The aim is the biaxial strain in the (0001) plane at which the in-plane stress of SiGe2Pb (P3m1) comes to 0.681 GPa, within 0.200 GPa. The runs use PET-OMAD-S in UPET 0.3.1. The accessible settings are limited to -1.6, -0.8, +0.8 and +1.6 %.

Starting at -0.8 %, the value is -0.786 GPa. The value so far is too low. Since more stretching needs more tensile stress, the next run uses +1.6 %, which gives 1.547 GPa. A straight line through the last two runs reaches the target at about +0.71 %. The nearest available setting, +0.8 %, gives 0.812 GPa. This matches the target within the tolerance. The search ends here, after three runs.